## Finding the pressure that gives AlCoAg2 (P4/mmm) a target mean nearest-neighbour distance

The goal is a mean nearest-neighbour distance of 2.647 Å, within 0.001 Å, for AlCoAg2 (P4/mmm), and the setting we vary is the pressure. All runs use PBEsol in the unnamed plane-wave code. The settings open to us are 0, 2, 4 and 6 GPa, and no runs are possible in between.

A first run at 0 GPa comes out at 2.666 Å.

Our current value is too high. Physics points the way here: pressure usually brings the atoms closer together. Following that, we moved to 2 GPa and obtained 2.656 Å.

A straight line through the last two runs reaches the target at about 3.8 GPa. The nearest available setting is 4 GPa, and it gives 2.647 Å.

This lies within the tolerance of the target, so the search ends here, after three runs.

Here is the full list of runs from this page, kept in the order we ran them.

```
pressure (GPa)  mean nearest-neighbour distance (Å)
0                                             2.666
2                                             2.656
4                                             2.647
```